A reflectance at 589 nm of 48 %, within 1 %, is sought among 14 crystals that contain phosphorus. Candidates are calculated one after another with PBEsol in GPAW 26.7.0. Earlier calculations give the band gap of each candidate. The table below lists them.

```
candidate           band gap (eV)
MgSiP2 (I-42d)              1.145
MgP4 (P2_1/c)               0.351
Mg2Cu2AsP (P-6m2)           0.000
Ba2Cu2AsP (P-6m2)           0.000
CdPbP2 (P-4m2)              0.000
BaSrP2O6 (Cm)               1.129
MgBeGe2P4 (I-4)             1.068
Al3B3SbP2N3 (P31m)          0.521
CdSnP2 (P-4m2)              0.000
GePbP2 (I-42d)              0.000
Si2PN3 (P2_1)               1.824
BeGeP2 (I-42d)              0.748
Ba3AsPS8 (P3m1)             1.004
CaMg2PN (P4/mmm)            0.266
```

Among crystals that contain phosphorus, a larger band gap mostly goes with a lower reflectance at 589 nm, according to earlier results. The search made use of this.

CaMg2PN is calculated first. Its reflectance at 589 nm comes out as 33 %. The result is below the target. So the next candidate has a smaller band gap: Mg2Cu2AsP, at 0.000 eV. It gives 48 %. This crystal is therefore the one sought.